The question was at which biaxial strain in the (0001) plane the volume per atom of TaMoTe2Se2 (P-6m2) comes to 24.500 Å³, within 0.090 Å³. I answered it by calculations with rev-vdW-DF2 in VASP. Runs are possible only at the following settings: 0, +1.2, +2.4 and +3.6 %.

At 0 %, the first calculation gave 23.480 Å³. It is known that stretching a crystal usually gives it more volume. As the value was too low, the next run used +1.2 %, and the result was 23.841 Å³. A linear estimate based on the last two runs gives about +3.4 %, so I took the nearest available setting, +3.6 %. It gave 24.699 Å³. The results at +1.2 % and +3.6 % bracket the target. The next run, at +2.4 % between them, gave 24.261 Å³. I was not able to find a setting that reaches the target. The results for +2.4 % and +3.6 %, which are adjacent among the available settings, bracket 24.500 Å³ without either being within the tolerance. The closest result is that of +3.6 %, 24.699 Å³. On a straight line between the two, the target would be reached at about +3.1 %.